At which strain along [0001] under uniaxial stress does the uniaxial stress of Si3N4 (P6_3/m) come to 10.05 GPa, within 1.00 GPa? I tried to answer this with SG4 calculations in VASP 6.6.1. I could only run the calculations at -2, -1, +1 and +2 %, so the answer has to come from those settings.

My first run, at −1 %, gives −5.05 GPa. So far the value was too low. It is well established that more stretching needs more tensile stress, so the next setting to try was +2 %, and it gave 9.38 GPa. Since this is within the tolerance, there was no need for another run.